The question addressed is which of 12 crystals that contain oxygen has a mean nearest-neighbour distance of 2.15 Å, within 0.01 Å. The mean nearest-neighbour distance is calculated one candidate at a time with PBE in the unnamed plane-wave code.

Each candidate is listed below with its mean atomic mass, which was known beforehand.

```
candidate           mean atomic mass (u)
FeSbO4 (I-4m2)                        40
Hf2AlCuO6 (R3)                        54
NbVZnCdO7 (P1)                        39
ZrHfCd2O6 (Fm-3m)                     59
Lu4NbGaO10 (Cc)                       64
FeGeO3 (C2/c)                         35
Li2NbSbO6 (R3)                        32
KLaTa2O6 (P4/mmm)                     64
Ba2VSbO6 (P4/mmm)                     54
Ba2MnMoO6 (I4/mmm)                    52
VSeO5 (Pnma)                          30
FeO (rock salt)                       36
```

Among crystals that contain oxygen, a higher mean atomic mass has mostly been found together with a larger mean nearest-neighbour distance in earlier results. The choice of the next candidate is guided by this. A first calculation was made for Ba2VSbO6, giving 2.19 Å. That is too high, so the next candidate should have a lower mean atomic mass: Ba2MnMoO6, with a mean atomic mass of 52 u. It gives 2.16 Å. This is the crystal that was looked for, and no further candidates are examined. In total, two runs were required.